# Screening crystals that contain aluminium by formation energy

Target: a formation energy of −0.33 eV/atom, within 0.04 eV/atom. Candidates: 14 crystals that contain aluminium. Each is calculated in turn with PET-OMat-S in UPET 0.3.1.

Earlier calculations give the mean nearest-neighbour distance of each candidate:

<table>
<tr><th>candidate</th><th>mean nearest-neighbour distance (Å)</th></tr>
<tr><td>Al2InAsN2 (I-4m2)</td><td>2.09</td></tr>
<tr><td>AlFeCo2 (P4/mmm)</td><td>2.47</td></tr>
<tr><td>TiTaAl2 (P2/m)</td><td>2.87</td></tr>
<tr><td>Zr3Al (Cu3Au type)</td><td>3.10</td></tr>
<tr><td>CaLaAl8 (Cmmm)</td><td>2.76</td></tr>
<tr><td>ScZr2Al (Heusler)</td><td>3.01</td></tr>
<tr><td>VAlSb (P3_112)</td><td>2.75</td></tr>
<tr><td>AlGa2Ag3S6 (P31m)</td><td>2.44</td></tr>
<tr><td>Ta6Al7 (R-3m)</td><td>2.65</td></tr>
<tr><td>AlCoIr2 (P3m1)</td><td>2.54</td></tr>
<tr><td>Ti4Ta2CrAlC4 (P-6m2)</td><td>2.25</td></tr>
<tr><td>YScAl2N4 (R3m)</td><td>2.18</td></tr>
<tr><td>NbAl2Ni (I-4m2)</td><td>2.70</td></tr>
<tr><td>Al6AsN5 (Cm)</td><td>1.94</td></tr>
</table>

Earlier results for crystals that contain aluminium suggest that a larger mean nearest-neighbour distance usually comes with a higher formation energy. The search uses this.

For ScZr2Al, the first candidate, the formation energy comes out as −0.12 eV/atom. That is too high, so the next candidate has a smaller mean nearest-neighbour distance: TiTaAl2, at 2.87 Å. It gives −0.14 eV/atom. Since the value is too high, Ta6Al7 is tried next for its smaller mean nearest-neighbour distance of 2.65 Å. It gives −0.25 eV/atom. Linear estimate: a mean nearest-neighbour distance of about 2.49 Å. Nearest remaining candidate: AlFeCo2, at 2.47 Å. Result: −0.33 eV/atom. This crystal meets the target of −0.33 eV/atom, and the search ends after four runs.